Here the search runs over 9 crystals that contain yttrium: the aim is a band gap of 1.12 eV, within 0.03 eV, and each candidate is calculated on its own with PBE in VASP. Here are the candidates alongside their formation energy, as found in earlier calculations.

```
candidate,formation energy (eV/atom)
YAu (CsCl type),-0.872
Y2CdS4 (spinel),-1.686
YTe (WC type),-1.301
YPt2Si2 (I4/mmm),-1.031
Y9Sc2InN12 (C2/m),-1.566
Y4InPd4Bi (P4/m),-0.877
Y2Sc4GaN7 (R3m),-1.529
YSc4AlN6 (Pm),-1.656
YSc2InN4 (I4/mmm),-1.234
```

Among crystals that contain yttrium, a higher formation energy has usually gone together with a smaller band gap. That pattern steers the search. First up is YSc4AlN6: its band gap comes out at 0.23 eV. Since the value is below the target, a crystal with a lower formation energy comes next. Y2CdS4, whose formation energy is -1.686 eV/atom, yields 1.12 eV. This crystal is the one the search set out to find.